## A search for a set Young's modulus across crystals that contain magnesium

We search 15 crystals that contain magnesium for a Young's modulus of 42 GPa within 8 GPa, running PBE+D3(BJ) in the unnamed code on one candidate after another. Earlier calculations supply the mean nearest-neighbour distance for every candidate. The table collects these values.

| candidate | structure | mean nearest-neighbour distance (Å) |
|---|---|---|
| MgCdCl4 | C2/m | 2.5418 |
| MgSiN2 | R3m | 1.7822 |
| MgSnO2 | Pm | 2.0511 |
| MgSn3O4 | Cm | 2.0990 |
| Mg2ZnCdCl8 | P-1 | 2.5057 |
| MgCl2 | R-3m | 2.5043 |
| Mg2SiSnO6 | R3 | 1.8854 |
| MgH2O2 | P-3m1 | 1.1951 |
| MgCl2 | CdI2 type | 2.5041 |
| MgZnH4O4 | C2/m | 1.1974 |
| MgCdH4O4 | C2/m | 1.2157 |
| MgCdI4 | C2/m | 2.9350 |
| MgCdPI | P3m1 | 2.5596 |
| CaMg3Cl8 | C2/m | 2.5326 |
| MgZn2Si3N6 | Cm | 1.7781 |

Earlier results for crystals that contain magnesium show that a larger mean nearest-neighbour distance mostly goes with a lower Young's modulus. This guides the choice of the next candidate.

First, MgCdI4 yields 24 GPa. Below target. Next comes MgCdPI, with a smaller mean nearest-neighbour distance (2.5596 Å), and the result is 19 GPa. MgCdPI breaks the rule of thumb and moves the value away from the target. Other factors besides mean nearest-neighbour distance clearly matter, so the search proceeds. To raise the value, we pick a crystal with a smaller mean nearest-neighbour distance, MgCl2 (CdI2 type) at 2.5041 Å. It gives 31 GPa. That is too low, so the next candidate has a smaller mean nearest-neighbour distance: MgSn3O4, at 2.0990 Å. It gives 45 GPa. This crystal fits the target of 42 GPa, and the search stops here.